### Finding a crystal with a set shear modulus among crystals of space group F222

We searched 10 crystals of space group F222 for a shear modulus of 24.3 GPa within 3.0 GPa, running PET-OMAD-S in UPET 0.3.1 on one candidate at a time.

Each candidate's formation energy, taken from earlier calculations, is given in the table.

| candidate | formation energy (eV/atom) |
|---|---|
| HfTaSi4 | −0.59 |
| HfTiSi4 | −0.61 |
| HfTiSi2Ge2 | −0.55 |
| ScNbGe4 | −0.48 |
| Sr10Si3Ge3 | −0.51 |
| TiNbGe4 | −0.49 |
| ZrHfSi4 | −0.63 |
| ScNbSn4 | −0.34 |
| TiNbSi4 | −0.67 |
| CdHgP4 | −0.04 |

For crystals of space group F222, a higher formation energy had mostly come with a lower shear modulus in earlier results, so the search followed that trend.

For the first candidate, TiNbSi4, the shear modulus came out as 111.8 GPa. Since the result was too high, we chose CdHgP4, with a higher formation energy of −0.04 eV/atom. It gave 24.1 GPa. It met the target of 24.3 GPa, so no further crystals were examined.